In this section I look for the biaxial strain in the (001) plane that brings the density of Fe (bcc) to 8.10 g/cm³, within 0.02 g/cm³, with calculations done in VASP 6.6.1 at the PBE level. Only the settings -2, -1, 0, +1 and +2 % were available for the runs.

The search begins at 0 %, where the result is 8.18 g/cm³.

Physics gives a clear hint here: stretching a crystal usually lowers its density. With the value too high, the next setting to try was +1 %, and it produced 8.09 g/cm³.

Since this result lies within the tolerance, the search was complete after two runs.

By interpolating between the runs, exactly 8.10 g/cm³ would correspond to a setting of about +0.89 %.